This search looks for a crystal with an electron affinity of 3.6 eV, within 0.1 eV, among 10 single layers. Each candidate is calculated separately with PBEsol as implemented in GPAW.

For each candidate, the band gap from earlier calculations is given in the following table.

```
candidate     band gap (eV)
Sc2Sb4Te9              0.73
PbPSe3                 1.44
In2Sb4Te3Se6           0.28
Zr3TeS5                0.64
AlTe                   1.50
ZrHfS6                 0.95
SnPHSe3                1.44
BiSbSeS2               0.76
Si3C5                  1.40
Na2ReI6                0.87
```

Among single layers, a larger band gap has in earlier results mostly gone with a smaller electron affinity, and the choice is made accordingly.

Starting with ZrHfS6, the calculated electron affinity is 5.0 eV. With the value too high, the next choice is AlTe, whose band gap of 1.50 eV is larger. The calculation gives 3.3 eV. A linear estimate from the last two results puts the target near a band gap of 1.40 eV. The nearest remaining candidate is Si3C5 (1.40 eV), which yields 3.5 eV. The result agrees with the target of 3.6 eV within the tolerance, and this crystal is therefore the one that was sought.